**Among crystals of space group P31m that contain oxygen, one crystal with the wanted elastic constant C44**

Here, 8 crystals of space group P31m that contain oxygen are candidates for an elastic constant C44 of 31.5 GPa, with a tolerance of 1.0 GPa. Their elastic constants C44 are calculated singly with MACE-MPA-0, run in MACE, until one fits.

The table below lists the candidates together with their mean nearest-neighbour distance, as obtained in earlier calculations.

| candidate | mean nearest-neighbour distance (Å) |
|---|---|
| Na2SO | 2.0495 |
| Zn6Te5O | 2.3867 |
| Na2SeO | 2.1176 |
| Cd5CuO6 | 2.1135 |
| MgZn5O6 | 1.9967 |
| Zn5CuO6 | 1.9983 |
| Na2TeO | 2.1796 |
| CaZn5O6 | 2.0164 |

Previous results for crystals of space group P31m that contain oxygen reveal that the mean nearest-neighbour distance and the elastic constant C44 tend to move in opposite directions, those with a larger mean nearest-neighbour distance mostly having a lower elastic constant C44. This helps to narrow the search. Calculated first, Cd5CuO6 has an elastic constant C44 of 15.9 GPa. The result falls short of the target, and the search turns to a smaller mean nearest-neighbour distance. The choice is MgZn5O6, at 1.9967 Å, which yields 36.2 GPa. The target should lie near a mean nearest-neighbour distance of 2.0237 Å, by a straight line through the last two results. CaZn5O6 has 2.0164 Å, the nearest value left. The calculation gives 31.2 GPa. The result identifies this crystal as the one sought, which concludes the search.